### Control of the density of Mo (bcc) by pressure

Using UPET with PET-MAD-S 1.6, we search for the pressure that brings the density of Mo (bcc) to 10.3 g/cm³ within 0.1 g/cm³. Calculations are available only at 0, 5, 10 and 20 GPa.

Starting at 0 GPa gives 10.1 g/cm³. The result so far is too low. Given that pressure raises the density, 10 GPa is run next and yields 10.7 g/cm³. The linear estimate is about 3.3 GPa. Its nearest available setting, 5 GPa, returns 10.4 g/cm³. This is within tolerance of the target, and no further runs are needed.